At which biaxial strain in the (0001) plane does the density of MgZnO2 (P3m1) come to 4.15 g/cm³, within 0.01 g/cm³? Calculations with MACE-MPA-0 in MACE answer this. Runs are available only at the following settings: -0.8, 0, +0.8 and +1.6 %.

The first run, at 0 %, gives 4.12 g/cm³. The value so far is too low. Since stretching a crystal usually lowers its density, the next setting to try is -0.8 %, and it gives 4.15 g/cm³. That is within the tolerance, so the search ends here.